I want to find which of 16 crystals of space group P3m1 has a density of 2.6 g/cm³, within 0.3 g/cm³. I calculate the density for one candidate at a time with LDA in VASP.

The table below gives the mean atomic mass of each candidate, which I already had.

```
candidate   mean atomic mass (u)
TaWMo3N5                    72.3
Si2GeSn                     61.9
NbVC                        52.0
Zn3CoAu                     90.4
AlBPN                       20.7
ScGe2SbSe5                  78.5
AlBAsN                      31.7
ZrWN                        96.4
ZrHfMoN3                    67.9
GaAlAs2                     61.6
RuPbAsP                    103.5
LiBTe2                      68.2
InBSbP                      69.6
VMoAs2                      74.2
ZrMoTeS3                    68.5
Al2SbAs                     62.7
```

For crystals of space group P3m1, earlier results suggest that when the mean atomic mass is higher, the density is mostly higher as well. That guides my next pick. I started with ScGe2SbSe5 and got 5.7 g/cm³. Too high. I moved to NbVC, whose mean atomic mass is lower (52.0 u), and got 7.2 g/cm³. Against the rule of thumb, NbVC took the result further from the target, which shows the mean atomic mass is not all that matters. To bring the value down I chose AlBPN, whose mean atomic mass of 20.7 u is lower. Its result is 2.7 g/cm³. That matches 2.6 g/cm³ within tolerance, so I have my crystal.